Target maximum zone-centre phonon frequency without LO shift among crystals of three elements

The search covers 13 crystals of three elements. Maximum zone-centre phonon frequency without LO shift is calculated successively with SevenNet-0 in SevenNet until a value within 10.0 cm⁻¹ of 214.1 cm⁻¹ is found.

Values of the mean nearest-neighbour distance, known from earlier calculations, are:

```
candidate  structure  mean nearest-neighbour distance (Å)
Al3As2P        I-4m2                                 2.43
TaNb5N6         Imm2                                 2.23
Pd4Si3Ge          R3                                 2.48
InAgAu2        I-4m2                                 2.97
MgGeO3          Pnma                                 1.95
LiNiF4          Cmmm                                 1.90
HfCu2Si2      I4/mmm                                 2.42
MgZnSe2        P-4m2                                 2.52
Ta2NbSi6        C222                                 2.58
CoPd3Si8       Pm-3m                                 2.36
PtWGe          P-62m                                 2.55
Zn3Ni4Si3         Pm                                 2.36
Al3PN2          Imm2                                 1.99
```

Among crystals of three elements, a larger mean nearest-neighbour distance has mostly gone with a lower maximum zone-centre phonon frequency without LO shift in earlier results, and the search uses this.

1. First calculated: Zn3Ni4Si3, with a maximum zone-centre phonon frequency without LO shift of 386.5 cm⁻¹.
2. Above target. A candidate with a larger mean nearest-neighbour distance is taken: Ta2NbSi6, mean nearest-neighbour distance = 2.58 Å, giving 366.3 cm⁻¹.
3. The result exceeds the target. The next choice, InAgAu2, has a larger mean nearest-neighbour distance of 2.97 Å and gives 116.0 cm⁻¹.

Status: no match. Expected mean nearest-neighbour distance range, from the results so far and the search rule: 2.58 Å to 2.97 Å. Untried candidates in that range: none. Closest result: InAgAu2, with 116.0 cm⁻¹.